Calculations with PBEsol+DMFT in w2dynamics are used, one candidate at a time, to find which of 9 crystals of space group P-6m2 has a Sommerfeld coefficient of 2.4 mJ/(K²·mol of atoms) to within 0.5 mJ/(K²·mol of atoms). Prior to the calculations reported here, each structure was relaxed with PBEsol. DMFT describes the paramagnet at 600 K. For each candidate, the quasiparticle mass enhancement is already known from earlier calculations and is given in the following table.

| candidate | mass enhancement |
|---|---|
| Ta3V2N5 | 1.183 |
| NiCu | 2.164 |
| Ta3Nb2N5 | 1.043 |
| Fe3Co4Ni | 2.480 |
| ZrTi | 1.117 |
| Fe3N | 2.295 |
| Mn3N | 1.466 |
| Fe3GePb2 | 3.489 |
| V3N | 1.368 |

The choice of the next candidate draws on earlier results for crystals of space group P-6m2: there, a larger quasiparticle mass enhancement mostly accompanies a larger Sommerfeld coefficient. With Fe3Co4Ni as the first candidate, the result is 13.6 mJ/(K²·mol of atoms). The result is too high, so the next candidate should have a smaller quasiparticle mass enhancement: Mn3N, at 1.466, which gives 2.3 mJ/(K²·mol of atoms). Here the tolerance is met, and this crystal is the one that was looked for.